The task is to find, among 12 crystals of space group R32, a crystal whose maximum zone-centre phonon frequency without LO shift is 423.4 cm⁻¹ to within 20.0 cm⁻¹. I run LDA calculations in SIESTA for one candidate after another. The table shows the volume per atom of the candidates, taken from earlier calculations.

| candidate | volume per atom (Å³) |
|---|---|
| AlGaO3 | 8.97 |
| Au5Sn | 17.63 |
| YAlO3 | 11.06 |
| Zr3Te2S | 21.18 |
| In5Sn | 25.23 |
| ZnSnO3 | 11.19 |
| AlGaSe3 | 20.57 |
| YTlO3 | 14.22 |
| AlGaS3 | 17.34 |
| SnSb5 | 27.01 |
| Ni3Se2 | 14.40 |
| YInO3 | 13.37 |

Within crystals of space group R32, the earlier data show that a larger volume per atom usually means a lower maximum zone-centre phonon frequency without LO shift. This guides which crystal I look at next.

I start with YInO3, whose maximum zone-centre phonon frequency without LO shift comes out as 592.8 cm⁻¹. Too high, so the next candidate should have a larger volume per atom. I pick AlGaS3, with 17.34 Å³, which gives 412.8 cm⁻¹. That matches the target of 423.4 cm⁻¹, and I stop after two runs.